Search over biaxial strain in the (0001) plane for Mn2Sn (P6_3/mmc). Goal: net spin moment per atom = 1.95 μB within 0.01 μB. Runs: PBEsol, GPAW. Runs are available only at -2, -1, 0, +1 and +2 %.

Start at +2 %. Result: 1.98 μB.

Result of the first run is above the target. That run already sat at the limit of the range, so the search can only move one way. +1 % gives 1.95 μB.

This is within the tolerance around the target of 1.95 μB, so the search ends here after two runs.